# Selecting among crystals that contain gadolinium by net spin moment per atom

This section looks for one among 10 crystals that contain gadolinium with a net spin moment per atom of 1.72 μB, within 0.04 μB. Candidates are calculated one at a time with PBEsol in VASP.

For each candidate, the volume per atom is already known from earlier calculations. The following table gives these values.

| candidate | volume per atom (Å³) |
|---|---|
| GdIn3 (Cu3Au type) | 24.0 |
| GdNbO4 (I4_1/amd) | 14.8 |
| GdAl2GaO6 (Cm) | 11.6 |
| GdAg2Si2 (I4/mmm) | 18.0 |
| GdCoAgB2 (I-4m2) | 12.5 |
| KGdCo2O6 (P4/mmm) | 10.5 |
| GdAlGa2O6 (R3) | 10.3 |
| GdCN2F (Cmcm) | 11.8 |
| GdZnTl (P6_3/mmc) | 22.6 |
| GdGa3B3 (R3m) | 16.9 |

The choice is guided by earlier results. For crystals that contain gadolinium, those with a larger volume per atom mostly show a larger net spin moment per atom. First, GdCN2F is calculated. The result is 1.40 μB. This falls short of the target. The next crystal, GdGa3B3, has a larger volume per atom of 16.9 Å³. Its result is 0.97 μB. Against the rule of thumb, GdGa3B3 moved the result away from the target. So the volume per atom is only a rough guide. The search goes on. Since the value is too low, GdIn3 is calculated next for its larger volume per atom of 24.0 Å³. The result is 1.74 μB. That matches the target. No further crystal needs to be checked.